# Search among point defects in crystals that contain titanium for a crystal with a given substitution energy

This search looked for a crystal among 12 point defects in crystals that contain titanium whose substitution energy was -0.8 eV to within 0.2 eV. Each candidate was calculated separately with HSE06 in the unnamed plane-wave code. Earlier calculations had already given change in volume per atom for every candidate. These values are listed below.

```
candidate    crystal structure                      defect  change in volume (%)
TiPt3               Cu3Au type  Sn-doped, cell of 32 atoms                 1.189
Ti2CuSb3                 P-4m2  Sn-doped, cell of 24 atoms                 0.336
Ti3AlC                   Pm-3m  In-doped, cell of 35 atoms                 0.624
Zr3Ti3SiGe2              P-62m  Bi-doped, cell of 54 atoms                 1.179
Sr3Ti2O7                I4/mmm   S-doped, cell of 48 atoms                 2.843
TiAlCu2                Heusler  Ni-doped, cell of 32 atoms                -0.548
TiO2                    rutile  Mo-doped, cell of 48 atoms                 0.664
BaTiO3                     R3m  Ca-doped, cell of 45 atoms                -1.356
TiIr3               Cu3Au type  Nb-doped, cell of 32 atoms                 0.464
Ti2O3                     R-3c  Cd-doped, cell of 40 atoms                 1.564
PbTiO3                    P4mm  Si-doped, cell of 40 atoms                 0.990
Ti2GaN                P6_3/mmc  Sn-doped, cell of 32 atoms                 1.177
```

For point defects in crystals that contain titanium, earlier results indicated that substitution energy mostly rose with change in volume per atom, with a larger change in volume per atom giving a higher substitution energy. Candidates were chosen accordingly. The first calculation, for Si-doped PbTiO3, gave 0.3 eV. To bring the value down toward the target, Sn-doped Ti2CuSb3 was taken next for its smaller change in volume per atom of 0.336 %. The result was 0.7 eV. Contrary to the rule of thumb, Sn-doped Ti2CuSb3 moved the result away from the target. This showed that change in volume per atom alone did not decide the outcome, and the search went on. Being too high, the value called for a crystal with a smaller change in volume per atom. Ni-doped TiAlCu2, at -0.548 %, was chosen and gave -0.9 eV. This crystal was accepted as the one sought, which ended the search.